Here, 12 crystals of space group R-3m that contain phosphorus are candidates. One of them should have a volume per atom of 14.97 Å³, within 0.60 Å³. The candidates are calculated one by one with PBE, using VASP. The mean atomic mass is already known for each candidate. It is listed below.

| candidate | mean atomic mass (u) |
|---|---|
| CsLi3P2 | 35.9 |
| Ga2P3 | 46.5 |
| In3P | 93.9 |
| As3P2 | 57.3 |
| BeB3P2 | 17.2 |
| Al2Cd3P4 | 57.2 |
| Na2P3 | 27.8 |
| Ti2P3 | 37.7 |
| Sb3P2 | 85.4 |
| ScB2P3 | 26.6 |
| B2P | 17.5 |
| Ge4P | 64.3 |

For crystals of space group R-3m that contain phosphorus, earlier results indicate that mean atomic mass and volume per atom mostly rise together. The candidates are chosen with this in mind.

The search begins with Al2Cd3P4. It gives 25.88 Å³. The result is too high. A lower mean atomic mass is therefore sought. BeB3P2 is chosen (17.2 u), and it gives 13.35 Å³. The last two results are joined by a straight line. It meets the target near a mean atomic mass of 22.4 u. So ScB2P3 is taken, at 26.6 u, and gives 14.69 Å³. With this crystal, the search is complete after three runs.